### Setting the density of states near the Fermi level of TiB (Pnma) by adjusting the thickness of a film with (010) faces

We want the thickness of a film with (010) faces at which TiB (Pnma) has a density of states near the Fermi level of 0.67 states/eV per atom, give or take 0.01 states/eV per atom, and find it with PBEsol in CP2K 2026.2. We can run calculations at 4.6, 6.1, 7.6 and 9.1 Å and at no other settings.

At 7.6 Å, the first value obtained is 0.62 states/eV per atom. That falls short of the target. To find out which way to go, we add a run at 4.6 Å, and it gives 0.88 states/eV per atom. The runs at 4.6 Å and 7.6 Å lie on either side of the target, so the next one is at 6.1 Å, between them, giving 0.67 states/eV per atom. That is close enough to the target of 0.67 states/eV per atom, and the search stops after three runs.

Here is the full list of runs from this section, in the order they were run.

| thickness (Å) | DOS within 0.2 eV of the Fermi level (states/eV per atom) |
|---|---|
| 7.6 | 0.62 |
| 4.6 | 0.88 |
| 6.1 | 0.67 |